At what strain along [11-20] under uniaxial stress does the mean nearest-neighbour distance of SiGe (wurtzite) reach 2.3976 Å, to within 0.0020 Å? We answer this with calculations using PBE in GPAW. Only the settings -4.5, -3, -1.5 and 0 % are open to calculation, and no values in between can be tried.

Starting at 0 %, we find 2.4253 Å. So far the value is too high. Physics gives a clear hint here: stretching a crystal usually moves its atoms apart. Following that hint, we move to -1.5 % and obtain 2.4115 Å. Drawing a straight line through the last two results, we expect the target at roughly -3.0 %. We run at -3 %, the closest available setting, and obtain 2.3985 Å. The search is finished, since this value is close enough to 2.3976 Å. It took three runs.